Our question is at what pressure the lattice parameter c of Ta2NbRu4W (P4mm) reaches 14.11 Å, allowing a tolerance of 0.01 Å. To answer it, we run calculations with PET-MAD-S 1.6 in UPET 0.3.1. Only 0, 2, 4 and 8 GPa are available as settings for the runs, and any answer must be chosen from among them.

At 0 GPa, the starting point of the search, the result is 14.16 Å. Because the current value is too high, we need to push it the other way. Here a basic physical fact helps: pressure usually shortens the lattice parameters. Following it, we choose 4 GPa and obtain 14.07 Å. From a linear estimate based on the latest two runs, the target should be reached at about 2.2 GPa. We choose 2 GPa as the nearest setting and obtain 14.11 Å. The result lies within the tolerance, which means the search is finished. Reaching 14.11 Å took three runs.